Locating the pressure at which Ti2Ag (I4/mmm) reaches a target lattice parameter a

The question is which pressure brings the lattice parameter a of Ti2Ag (I4/mmm) to 2.930 Å, within 0.003 Å. Calculations with PET-OMat-S in UPET 0.3.1 answer it. The available settings are limited to 0, 1.5, 3 and 4.5 GPa.

Run 1 at 4.5 GPa yields 2.880 Å. Current result: too low. Because pressure usually shortens the lattice parameters, the search moves to 1.5 GPa. Result: 2.915 Å. A straight line through the last two runs reaches the target at about 0.2 GPa. The nearest available setting, 0 GPa, gives 2.930 Å. The result lies within tolerance. Total: three runs.

All runs described above are listed below in the order performed.

| pressure (GPa) | a (Å) |
|---|---|
| 4.5 | 2.880 |
| 1.5 | 2.915 |
| 0 | 2.930 |